## Which of the crystals that contain nitrogen comes closest to the target maximum zone-centre phonon frequency without LO shift

Our aim was to identify, among 16 crystals that contain nitrogen, a crystal with a maximum zone-centre phonon frequency without LO shift of 3551 cm⁻¹ to within 100 cm⁻¹. Each candidate's maximum zone-centre phonon frequency without LO shift was calculated in turn with r2SCAN+D3(BJ) in the unnamed plane-wave code.

Previous calculations provide the mean nearest-neighbour distance for all candidates, which are summarised in the table that follows.

| candidate | mean nearest-neighbour distance (Å) |
|---|---|
| Sr2SiGeN4 (I-4) | 1.98 |
| Sn3N4 (P6_3/m) | 2.03 |
| H3C8N2O2 (P2_1) | 1.20 |
| Au2C2SN2O (Pm) | 1.45 |
| GaN (wurtzite) | 1.94 |
| InAlN2 (P3m1) | 1.95 |
| AlBPN (P-6m2) | 1.82 |
| YScAlN3 (P3m1) | 2.21 |
| Sc3In2N5 (I4/mmm) | 2.24 |
| Ca2SiGeN4 (I-4) | 1.93 |
| H4CN2O (P2_12_12) | 1.07 |
| ScInN2 (Pmn2_1) | 2.11 |
| H2SeC4N (P2_1/c) | 1.28 |
| CuSeCN (P6_3mc) | 1.51 |
| Sc2InN3 (P-3m1) | 2.25 |
| Ag2C2SN2O (Pm) | 1.48 |

Since earlier work on crystals that contain nitrogen found that a larger mean nearest-neighbour distance usually accompanies a lower maximum zone-centre phonon frequency without LO shift, the candidates were chosen with this in mind.

1. For Sr2SiGeN4, the first candidate, the maximum zone-centre phonon frequency without LO shift turned out to be 870 cm⁻¹.
2. The result was too low. We therefore chose a candidate with a smaller mean nearest-neighbour distance, H3C8N2O2 with 1.20 Å, and obtained 3267 cm⁻¹.
3. Drawing a straight line through the two most recent results points to a mean nearest-neighbour distance of roughly 1.11 Å. Among the candidates left, H4CN2O lies closest, at 1.07 Å, and its calculation returned 3613 cm⁻¹.

The search therefore stopped with this crystal as the one being looked for.